# How the number of layers controls the band gap of BN (Fmm2)

The task is to find the number of layers at which BN (Fmm2) has a band gap of 6.6 eV, to within 0.1 eV, using calculations with GLLB-SC in GPAW. All calculations start from structures that were relaxed with rev-vdW-DF2 in a previous step. The set of possible settings is fixed: runs can be made at 1, 2, 3 and 5 layers, but not at any other value.

As a starting point we take 2 layers, and the result is 7.0 eV.

This is too high, and from a single run we cannot tell which way to go, so we make a second run at 3 layers. It gives 6.6 eV. Since the value now falls within the tolerance, no further runs are needed, and the search finishes after two runs.